## The biaxial strain in the (0001) plane at which LaCl3 (P6_3/m) has the wanted minimum direct gap

Goal: find the biaxial strain in the (0001) plane at which LaCl3 (P6_3/m) has a minimum direct gap of 5.94 eV (±0.01 eV). All runs used HSE06 in PySCF 2.15.1. The crystal structures used here were relaxed with PBEsol first. Runs are only available at -4.5, -3, -1.5 and 0 %.

I started at 0 % and got 5.74 eV. -1.5 % comes next, because the first run sat at the limit of the settings and fell short, leaving only one side. It gives 5.84 eV. The last two runs, joined by a straight line, put the target near -3.0 %. The closest available, -3 %, gives 5.94 eV. Close enough to 5.94 eV, so that ends the search after three runs.

All runs, in the order they were made:

| strain (%) | minimum direct gap (eV) |
|---|---|
| 0 | 5.74 |
| -1.5 | 5.84 |
| -3 | 5.94 |